For HfGeO4 (I4_1/a), the strain along [100] under uniaxial stress is changed until the minimum direct gap is 5.83 eV, within 0.01 eV. All runs are done with TASK in VASP 6.6.1. These calculations start from structures relaxed with a different method, r2SCAN. Only the values -1.2, 0, +1.2 and +2.4 % can be sampled in the calculations.

We start at 0 %. The result is 5.92 eV. This is too high. One run does not show which way to go, so a second run is made at −1.2 %. It gives 5.99 eV. A linear estimate from the last two runs puts the target near +1.5 %. The closest setting is +1.2 %. It gives 5.84 eV. This meets the target of 5.83 eV within the tolerance. The search ends.